The question is which of 14 crystals that contain oxygen reaches a band gap of 4.60 eV within 0.20 eV. Calculations with mBJ in VASP address one candidate at a time. Structures: relaxed with PBE prior to these calculations.

Candidates, with mean atomic mass as already known:

<table>
<tr><th>candidate</th><th>mean atomic mass (u)</th></tr>
<tr><td>Sc2SiGeO7 (Cm)</td><td>28</td></tr>
<tr><td>ScHO2 (Pnma)</td><td>19</td></tr>
<tr><td>Na2NiH4Se2O10 (P-1)</td><td>22</td></tr>
<tr><td>ZnCdGeO4 (Pmma)</td><td>45</td></tr>
<tr><td>K2CdSe2O6 (R-3m)</td><td>40</td></tr>
<tr><td>Y2O3 (R-3c)</td><td>45</td></tr>
<tr><td>LaLuTa2O8 (P2)</td><td>67</td></tr>
<tr><td>Al2Ga2SnO8 (C2/m)</td><td>34</td></tr>
<tr><td>ZnCdSnO4 (Pmma)</td><td>51</td></tr>
<tr><td>Ga2O3 (P-3m1)</td><td>37</td></tr>
<tr><td>Zn3CdO4 (P3m1)</td><td>47</td></tr>
<tr><td>Ti2SnPbO6 (P4/mmm)</td><td>52</td></tr>
<tr><td>Si2GeSnO8 (P1)</td><td>31</td></tr>
<tr><td>Cd2HgO3 (Cm)</td><td>79</td></tr>
</table>

For crystals that contain oxygen, earlier results indicate that band gaps mostly fall as mean atomic masses rise. Candidates are chosen accordingly. Starting with Sc2SiGeO7, the calculation gives 5.71 eV. A candidate with a higher mean atomic mass should bring the value down. The next one is Ga2O3, whose mean atomic mass is 37 u, and it gives 4.56 eV. This crystal is the one sought. Search complete.